A target electron affinity among films with (100) faces that contain oxygen

The aim is to find, among 9 films with (100) faces that contain oxygen, one with an electron affinity of 5.59 eV, to within 0.20 eV. The electron affinity is calculated with SCAN in VASP, one candidate at a time. Before the calculations, the structures were relaxed using PBE.

The table sets out the band gap of every candidate, as known from earlier calculations.

```
candidate	crystal structure	film	band gap (eV)
VAlO4(100)	I-4m2	7.4 Å	1.543
ZrO2(100)	P4_2/mnm	9.8 Å	4.379
SrHfO3(100)	I4/mcm	5.8 Å	4.048
TiSnO4(100)	Cmmm	10.0 Å	1.335
GeSnO4(100)	Pmn2_1	9.3 Å	0.727
ZrHfO4(100)	I-4m2	8.1 Å	4.398
HfO2(100)	P4_2/mnm	12.1 Å	4.323
AlGa3O6(100)	–	12 Å, Al at the surface	2.887
Ga2O3(100)	–	12 Å, Ga at the surface	2.513
```

Among films with (100) faces that contain oxygen, a larger band gap has mostly gone with a smaller electron affinity in earlier results. The choice follows this. The search starts with ZrHfO4(100), which gives 2.66 eV. Below target. Next is Ga2O3(100), whose band gap is smaller, at 2.513 eV. It returns 4.88 eV. Drawing a straight line through the last two points gives a band gap of roughly 1.910 eV. Nearest among the rest is VAlO4(100) (1.543 eV), yielding 6.81 eV. Search closed without a match. On the results so far and the rule guiding the search, the wanted crystal should have a band gap between 1.543 eV and 2.513 eV, but none of the untried candidates falls within that range. The nearest result was that of Ga2O3(100), at 4.88 eV.